We looked for the strain along [0001] under uniaxial stress at which Ba3BPO7 (P6_3mc) has a transverse strain of 0.331 %, to within 0.030 %, using PBE in ABINIT 10.8.3. Only the settings -1.5, -0.75, +0.75 and +1.5 % were available for the runs.

The first run, at -0.75 %, gave 0.165 %. Because a crystal that is stretched in one direction usually shrinks across it and the last result was too low, the next setting followed directly: -1.5 %. Its run gave 0.334 %. The value was within the tolerance, so we stopped after two runs. Interpolated between the runs, exactly 0.331 % would be reached at about -1.487 %.